Using r2SCAN+D3(BJ) in GPAW, I searched for the pressure at which Se (P3_221) has a minimum direct gap of 0.40 eV, to within 0.04 eV. The available runs cover 0, 2, 4 and 6 GPa and nothing in between.

I start at 0 GPa and get 1.23 eV. My first run used a setting at one end of the available range, and the value came out too high. That left only the settings on one side. I ran 4 GPa next, and it gave 0.59 eV. By a linear estimate from the last two runs, the target lies near 5.2 GPa. I run the closest available setting, 6 GPa, and get 0.42 eV. This lies close enough to the target of 0.40 eV, and I stopped after three runs.